Which of these 11 crystals of space group Pm that contain carbon has a Young's modulus of 107.50 GPa, within 10.00 GPa? We calculate the Young's modulus one candidate at a time, using PET-MAD-S 1.6 in UPET. The table lists the volume per atom for each candidate, from earlier calculations.

\begin{tabular}{lr}
\hline
candidate & volume per atom (Å³) \\
\hline
ZrHf3SiCN2 & 13.8 \\
Li2SeC2SN2 & 21.9 \\
TaSi5Ge4C2 & 16.3 \\
Ti4Ru2C3N3 & 10.0 \\
TiNb5W2C4 & 13.5 \\
Si4Ge2SnC & 19.5 \\
ZrHfCN & 12.4 \\
Si4GePb2C5 & 14.4 \\
SiC3N4 & 7.4 \\
NbSiC2 & 12.3 \\
GeSnPb3C3 & 21.3 \\
\hline
\end{tabular}

The choice follows a trend seen in earlier results. For crystals of space group Pm that contain carbon, those with a larger volume per atom mostly have a lower Young's modulus.

We start with TiNb5W2C4. Result: 281.01 GPa. Above target. Next candidate: Si4Ge2SnC, whose volume per atom is larger at 19.5 Å³. Result: 127.21 GPa. The last two results, on a straight line, point to a volume per atom of about 20.3 Å³. GeSnPb3C3 (21.3 Å³) is nearest and gives 87.57 GPa. Summary after three runs: the wanted crystal should have a volume per atom from 19.5 Å³ to 21.3 Å³. This estimate comes from the results and the search rule. No remaining candidate fits the interval. The best result was 127.21 GPa, for Si4Ge2SnC.